## The strain along [1-100] under uniaxial stress required for a set volume per atom in ZnGeO3 (R-3)

Which strain along [1-100] under uniaxial stress gives ZnGeO3 (R-3) a volume per atom of 10.309 Å³, to within 0.007 Å³? Calculations with PET-OMat-S in UPET 0.3.1 are used to find out. Consider only -2, -1, 0, +1 and +2 %, since runs at any other setting are not possible here.

Start with 0 %. The result is 10.341 Å³. With the value too high, the next setting is chosen on the side indicated by the fact that stretching a crystal usually gives it more volume. This is -1 %, and the result is 10.306 Å³.

Since this agrees with the target 10.309 Å³ within the tolerance, the search stops here. An interpolation between the calculated points places an exact 10.309 Å³ at roughly -0.91 %.